We determine, through calculations with PBEsol in VASP 6.6.1, the biaxial strain in the (001) plane at which the volume per atom of ZrSi2 (Cmcm) equals 16.10 Å³ within 0.02 Å³. Only the settings -1, -0.5, 0, +0.5 and +1 % were available for the calculations, and any answer must be drawn from them.

A first calculation at 0 % gives 16.33 Å³.

The value so far was too high. Because stretching a crystal usually gives it more volume, the next run used -1 %, which gave 16.10 Å³.

This lies within the tolerance, so the search ends here.